## Selection among crystals of space group Fmm2 by density of states near the Fermi level

Calculations with PBEsol in SIESTA are used to find, among 8 crystals of space group Fmm2, one with a density of states near the Fermi level of 0.9 states/eV per atom within 0.1 states/eV per atom. Each calculation treats a single candidate. Before these calculations, the structures were relaxed with PBE.

The mean atomic mass of each candidate is already known and is listed in the following table.

| candidate | mean atomic mass (u) |
|---|---|
| W3Si5Ge | 85.0 |
| Mn3CoB2 | 40.9 |
| Nb2WMo2 | 112.3 |
| CoNi3B2 | 42.8 |
| Fe3CoB2 | 41.3 |
| CoPd3B2 | 66.6 |
| FeNi3B2 | 42.3 |
| Fe2CoNiB2 | 41.8 |

Earlier results for crystals of space group Fmm2 show that those with a higher mean atomic mass mostly have a lower density of states near the Fermi level. This guides the choice of the next candidate.

CoNi3B2 is calculated first and gives 0.7 states/eV per atom. The value lies below the target. Choosing a lower mean atomic mass, the next candidate is Mn3CoB2 at 40.9 u, giving 1.1 states/eV per atom. The result exceeds the target. The next candidate is therefore FeNi3B2, whose mean atomic mass is higher at 42.3 u. Its result is 0.8 states/eV per atom. With 0.8 states/eV per atom, FeNi3B2 satisfies the target, and the search is complete after three runs.